This search looks for the strain along [1-100] under uniaxial stress that gives SiC (R3m) a mean nearest-neighbour distance of 1.9027 Å ± 0.0005 Å. The runs are made with MACE-MPA-0 in MACE 0.3.16. Results can be obtained at -1.5, -0.75, 0, +0.75 and +1.5 % only.

The first run, at -0.75 %, gives 1.8927 Å. So far the value is too low. It is known that stretching a crystal usually moves its atoms apart. This points to 0 % as the next setting. The result is 1.8996 Å. The last step went the right way, but not far enough. The next run goes further, to +1.5 %. It gives 1.9029 Å. This is within the tolerance. The search ends.